**Search among crystals that contain niobium for a given formation energy**

The question is which of 14 crystals that contain niobium reaches a formation energy of −2.35 eV/atom, with a tolerance of 0.10 eV/atom. Candidates are calculated individually with PBE in Quantum ESPRESSO.

Known values of mean atomic mass for all candidates are listed here.

| candidate | structure | mean atomic mass (u) |
|---|---|---|
| BaCaYNbO6 | F-43m | 45.5 |
| ZrHf2NbO8 | P-4m2 | 55.8 |
| ZrNbSiC | R3m | 56.1 |
| Na2NbAuO4 | P-6m2 | 50.0 |
| HfNb4C5 | R-3m | 61.0 |
| Nb5MoN6 | P-6m2 | 53.7 |
| TiNbMo2O8 | Pmmm | 38.4 |
| Ta3NbC4 | C2/m | 85.5 |
| LiNbO3 | R3c | 29.6 |
| Nb3N5 | Cmcm | 43.6 |
| Nb3Te4 | P6_3/m | 112.7 |
| HfNb2GeO8 | Cm | 47.1 |
| NbReSi4 | C2/m | 65.2 |
| TaNbVC3 | Imm2 | 60.1 |

In earlier results for crystals that contain niobium, the mean atomic mass and the formation energy mostly rise together: a higher mean atomic mass comes with a higher formation energy. This is used to select candidates.

Nb3Te4 is calculated first and gives −0.45 eV/atom. Since the value is above the target, a crystal with a lower mean atomic mass is chosen next. This is NbReSi4 (65.2 u), which gives −0.43 eV/atom. The value for NbReSi4 went the wrong way, which shows that mean atomic mass does not fully determine the result. The search continues. Since the value is above the target, a crystal with a lower mean atomic mass is chosen next. This is LiNbO3 (29.6 u), which gives −2.56 eV/atom. Fitting a straight line to the last two points gives a target mean atomic mass near 33.1 u. TiNbMo2O8, with 38.4 u, is the nearest candidate left and gives −2.29 eV/atom. This crystal is the one that was looked for, and the search ends here.